Problem: determine the biaxial strain in the (0001) plane that gives Si3Ge2C (P3m1) a density of states near the Fermi level of 0.236 states/eV per atom ± 0.005 states/eV per atom. Method: PBEsol, as run in GPAW. The setting can take only the values -4.5, -3, -1.5 and 0 %, and each run uses one of these.

At 0 %, the starting point, the result is 0.141 states/eV per atom. Since the first run sat at the end of the available range and fell short of the target, the remaining candidates all lie on one side. −3 % is taken next and yields 0.224 states/eV per atom. The change was in the right direction but too small. Going on to −4.5 % gives 0.251 states/eV per atom. The target of 0.236 states/eV per atom falls between the results of two adjacent settings, −4.5 % and −3 %. Both miss the tolerance. The nearer result belongs to −3 % and is 0.224 states/eV per atom. On a straight line between the two results, the target is reached at about −3.7 %.